## Setting the biaxial strain in the (010) plane so that Si3GeSn2N8 (Pm) has the required minimum direct gap

Task: determine the biaxial strain in the (010) plane for which the minimum direct gap of Si3GeSn2N8 (Pm) equals 4.15 eV to within 0.02 eV, using PBE0@PBE calculations in GPAW 26.7.0. Structural relaxation had been carried out beforehand with PBE. Only -3, -2, -1 and 0 % may be used as settings for the runs.

At 0 % the result is 3.86 eV.

Since the first run was already at an end of the range and came out too low, all remaining settings lie on one side. -2 % is next and gives 4.14 eV.

This falls within the tolerance, which ends the search.